For Al2GaInN4 (P-42m), the biaxial strain in the (100) plane is to be found at which the band gap equals 1.913 eV within 0.020 eV. Runs are made with PBEsol in GPAW 26.7.0. All crystal structures had first been relaxed with LDA before the values were calculated. The available settings are restricted to 0, +1.5, +3 and +4.5 %.

The search is begun at 0 %, where 2.054 eV is found.

At the outermost setting used in the first run, the value came out too high, which leaves only the settings on one side. Of these, +1.5 % is taken next and gives 1.903 eV.

The tolerance is met, and no further runs are needed. In all, two runs were made.

Interpolating between the runs, a value of exactly 1.913 eV is expected at about +1.40 %.